Question: which of the 9 crystals of space group Pm that contain nitrogen has a lattice parameter b of 3.3849 Å, within 0.0300 Å? The lattice parameter b is calculated with LDA in CP2K, one candidate at a time.

The table gives the known mean atomic mass of each candidate.

```
candidate     mean atomic mass (u)
Al6As4PN                     42.21
GaInSb2N4                    60.51
Al2GaAsN4                    31.83
Zr2Si2GeSnN8                 38.72
Zr2CN                        52.12
Ga6As4PN                     63.58
AlGa4In3N8                   47.65
In6As4PN                     86.13
AlGaIn2AsN3                  55.41
```

In earlier results for crystals of space group Pm that contain nitrogen, the lattice parameter b is mostly larger where the mean atomic mass is higher. This is used to select among the candidates.

First, In6As4PN. Result: 4.1119 Å. Above the target, so the choice moves to a lower mean atomic mass. Zr2CN (52.12 u) gives 3.1994 Å. The last two results, joined by a straight line, place the target near a mean atomic mass of 59.03 u. GaInSb2N4, with 60.51 u, comes nearest and gives 3.3764 Å. This meets the target of 3.3849 Å, so the search ends with this crystal.